### Identification of a crystal with a given density of states near the Fermi level from among crystals that contain titanium

Among 15 crystals that contain titanium, one is sought whose density of states near the Fermi level equals 0.84 states/eV per atom within 0.04 states/eV per atom. The candidates are calculated one after the other with PBE in SIESTA 5.4.2.

Earlier calculations give the following values of volume per atom for the candidates.

| candidate | volume per atom (Å³) |
|---|---|
| TiGe (R-3m) | 16.592 |
| Zr3Ti2N5 (I4/mmm) | 11.339 |
| TiNb (CsCl type) | 17.582 |
| Ti3TaW4 (Cmmm) | 16.634 |
| TiTaAlC (R3m) | 14.392 |
| TiC (rock salt) | 10.212 |
| Ti3VSi4 (Pm) | 14.585 |
| TiPtRuW (P4mm) | 15.667 |
| Hf2TiVN4 (P2/m) | 10.685 |
| TiCrN (Cmmm) | 11.077 |
| HfTi2WC4 (C2/m) | 10.849 |
| TiMoN (I-4m2) | 12.089 |
| Zr2TiNbN4 (Cmmm) | 11.283 |
| HfTiN2 (P4/mmm) | 10.847 |
| Ti3Ru2 (I4/mmm) | 15.107 |

Earlier results for crystals that contain titanium show that those with a larger volume per atom mostly have a higher density of states near the Fermi level. This guides the choice of candidates.

The search begins with TiNb. Its density of states near the Fermi level is calculated to be 2.08 states/eV per atom.

The result lies above the target. The next choice is therefore HfTi2WC4, whose volume per atom of 10.849 Å³ is smaller. Its result is 0.30 states/eV per atom.

A straight line through the last two results puts the target at a volume per atom of about 12.892 Å³. Of the crystals left, TiMoN comes nearest, with 12.089 Å³. It gives 0.57 states/eV per atom.

To raise the result, the search moves to a larger volume per atom: TiTaAlC, with 14.392 Å³, gives 0.33 states/eV per atom.

The rule of thumb fails for TiTaAlC, whose result moved away from the target. The volume per atom is thus not decisive on its own, and further candidates are calculated. As the value falls short of the target, the next candidate should have a larger volume per atom. This is TiGe, at 16.592 Å³, which gives 0.94 states/eV per atom.

The value is too high. Taking TiPtRuW next, whose volume per atom is 15.667 Å³ and thus smaller, gives 0.84 states/eV per atom.

This lies within the tolerance, and the crystal is accordingly the one sought.